To find which of 11 crystals that contain nitrogen came to a band gap of 5.12 eV, within 0.20 eV, candidates were calculated singly in VASP with G0W0@PBEsol. All crystals were taken in structures that had already been relaxed with rev-vdW-DF2. The mean atomic mass was already known for each candidate and is listed below.

| candidate | structure | mean atomic mass (u) |
|---|---|---|
| BN | P6_3/mmc | 12.4 |
| AlB3N4 | Pm | 14.4 |
| BN | zinc blende | 12.4 |
| Al2B2PN3 | Pmm2 | 18.6 |
| GaN | P6_3/mmc | 41.9 |
| Ga2B2PN3 | Pmm2 | 29.3 |
| ScBN2 | P3m1 | 20.9 |
| BN | NiAs type | 12.4 |
| BN | P-6m2 | 12.4 |
| AlBN2 | P3m1 | 16.5 |
| AlN | P6_3/mmc | 20.5 |

In earlier results for crystals that contain nitrogen, those with a higher mean atomic mass tended to have a smaller band gap. Candidates were chosen with this in mind.

1. First, AlB3N4 was taken, giving a band gap of 4.23 eV.
2. The result was too low, so a crystal with a lower mean atomic mass was taken next: BN (P6_3/mmc), whose mean atomic mass is 12.4 u. It gave 5.11 eV.

This crystal matched the target of 5.12 eV, and the search was ended after two runs.